Picking one of the crystals that contain germanium by its elastic constant C13

The question here is which of 12 crystals that contain germanium has an elastic constant C13 of 25 GPa, within 4 GPa. The elastic constant C13 is calculated with PET-OMat-S in UPET 0.3.1, one candidate at a time. Here is the volume per atom of each candidate, as known from earlier calculations:

```
candidate	volume per atom (Å³)
ZnGeN2 (R-3m)	9.85
GePb3Se4 (P4/mmm)	28.44
VGeN2 (R-3m)	10.31
GeSn4C3 (P-4m2)	19.29
GeSnSeS (R3m)	24.71
Ni2Ru2SiGe (P3m1)	12.50
VCo6Ge6 (P6/mmm)	12.90
Si2GeC3 (I-4m2)	11.02
Ge5Sn2Pb3 (I-4m2)	32.09
GeSe (R3m)	23.91
Fe6SiGe2 (P-62m)	12.33
WMo3Si4Ge4 (I4mm)	14.47
```

What helps here is that, for crystals that contain germanium, earlier results show a larger volume per atom mostly going with a lower elastic constant C13. I picked candidates on that basis.

1. Starting with Si2GeC3, the result was 113 GPa.
2. The value is too high, so the next choice was GePb3Se4, whose volume per atom is larger at 28.44 Å³. It came out at 14 GPa.
3. The linear estimate from the last two results is a volume per atom of about 26.50 Å³. The remaining candidate nearest to that is GeSnSeS, at 24.71 Å³, and it gave 24 GPa.

Since that is close enough to 25 GPa, this crystal is the one the search was meant to find, and the search ends after three runs.